# BaGaAg2 (R-3m): adjusting biaxial strain in the (0001) plane to reach a chosen density

Goal: find the biaxial strain in the (0001) plane at which the density of BaGaAg2 (R-3m) reaches 6.756 g/cm³, within 0.008 g/cm³. We run PBEsol calculations in VASP. The only settings we can calculate are 0, +0.5, +1 and +1.5 %.

Starting point +1.5 %. Result: 6.691 g/cm³. The current value is too low. Because stretching a crystal usually lowers its density, the search continues with +0.5 % and gets 6.774 g/cm³.

We narrow in between +0.5 % and +1.5 % with a run at +1 %, which yields 6.732 g/cm³. The search ends here without a setting that fits. Results for +0.5 % and +1 % lie on either side of 6.756 g/cm³, and neither is close enough. Of the two, +0.5 % is closest, giving 6.774 g/cm³. Interpolating linearly between them gives about +0.71 %.